Using GPAW with PBEsol+D3, runs for BeTe (zinc blende) at different values of biaxial strain in the (001) plane are made until the in-plane stress comes within 0.20 GPa of -1.86 GPa. Available settings for the runs: -1.6, -0.8, +0.8 and +1.6 %, and no others.

First run at -0.8 %: -0.87 GPa.

Current result is too high, and more stretching needs more tensile stress. That points to -1.6 %, which comes out at -1.78 GPa.

This meets the tolerance. Search finished.